We determine the biaxial strain in the (001) plane at which the volume per atom of SiGe (Pmna) reaches 20.5 Å³, within 0.1 Å³, using r2SCAN calculations in VASP 6.6.1. Calculations are available only at -3, -2, -1 and 0 %.

At 0 %, the first calculation yields 21.4 Å³.
It is known that stretching a crystal usually gives it more volume. As the result was too high, the search moved to −2 % and obtained 20.8 Å³.
The linear estimate from the last two runs places the target near −3.0 %. We run at −3 %, the closest available setting, and obtain 20.5 Å³.
With this, the search for 20.5 Å³ is complete after three runs.